This search goes through 11 films with (110) faces to find one with an ionisation energy of 6.94 eV, within 0.07 eV. Candidates are calculated one by one with r2SCAN, using GPAW 26.7.0.

Each candidate's band gap is known from earlier calculations. The values are:

| candidate | crystal structure | film | band gap (eV) |
|---|---|---|---|
| Ba2YTaO6(110) | Fm-3m | 6.0 Å | 2.63 |
| SiGe(110) | zinc blende | 5.9 Å, H-capped | 1.78 |
| PbSe(110) | rock salt | 11.0 Å | 0.27 |
| HfO2(110) | I4_1/amd | 5.6 Å | 4.46 |
| MgSiAs2(110) | I-42d | 4.2 Å | 1.43 |
| ZrSnS4(110) | Imma | 5.1 Å | 1.59 |
| NaI(110) | rock salt | 4.5 Å | 4.19 |
| InAs(110) | zinc blende | 6.5 Å | 0.72 |
| CdSnP2(110) | I-42d | 6.3 Å | 0.75 |
| CuPN2(110) | I-42d | 9.3 Å | 1.72 |
| Mg2Si(110) | antifluorite | 11.2 Å | 0.64 |

For films with (110) faces, earlier results give a useful rule: when the band gap is larger, the ionisation energy is mostly higher too. The choice below follows this rule.

Starting with Mg2Si(110), we obtain 4.08 eV. Too low. Following the rule of thumb, we pick NaI(110), with a larger band gap of 4.19 eV. The result is 6.09 eV. The value is short of the target, so a crystal with a larger band gap comes next. For HfO2(110), with 4.46 eV, the result is 6.98 eV. This matches the target of 6.94 eV within the tolerance, so this crystal is the one we are looking for.